The objective is a minimum direct gap of 1.99 eV for ZnS (wurtzite), to within 0.01 eV, by adjusting the strain along [11-20] under uniaxial stress. Each run is an LDA calculation in Quantum ESPRESSO. Prior to these calculations, all structures were relaxed with PBEsol. Only the following settings can be evaluated: -3, -2, -1 and 0 %.

At 0 %, the initial run gives 2.02 eV. The first run used the setting at one end of the available range, and its result was too high. Only settings on one side therefore remain, and the next run uses -1 %. It gives 1.99 eV. This meets the tolerance, and the search is complete after two runs.